## On the choice of biaxial strain in the (0001) plane that gives Ba3SrNb2O9 (P-3m1) a desired band gap

The question here is at which biaxial strain in the (0001) plane the band gap of Ba3SrNb2O9 (P-3m1) reaches 2.944 eV, within 0.020 eV, and calculations with PBE in GPAW are used to answer it. Runs are possible at no settings other than -1.5, 0, +1.5 and +3 %, so the question can be answered only to within the spacing of this set.

Starting at +3 %, one obtains 2.688 eV. Since the first run used a boundary setting and fell short of the target, there was no choice about the direction in which to proceed. The following run, with +1.5 %, gave 2.819 eV. On a linear estimate based on the last two runs the target lies at roughly +0.1 %. Of the settings available, 0 % comes closest, and there the result is 2.937 eV. The result falls within the tolerance of the target, and the search is complete after three runs.

For reference, the table below lists every run discussed so far, arranged in the sequence in which each was made.

| strain (%) | band gap (eV) |
|---|---|
| 3 | 2.688 |
| 1.5 | 2.819 |
| 0 | 2.937 |